I looked for the biaxial strain in the (10-10) plane at which Li2Cr3TeO8 (R-3m) has a density of 4.346 g/cm³, within 0.006 g/cm³. The runs used PET-OMat-S in UPET. Keep in mind that the settings are limited to 0, +0.75, +1.5 and +2.25 %.

At 0 %, the result was 4.435 g/cm³. We are too high at this point. It is known that stretching a crystal usually lowers its density. That points to +0.75 %, which gives 4.392 g/cm³. A straight line through the last two runs reaches the target at about +1.55 %. The nearest available setting is +1.5 %. It gave 4.348 g/cm³. This lies within the tolerance of the target. The search took three runs.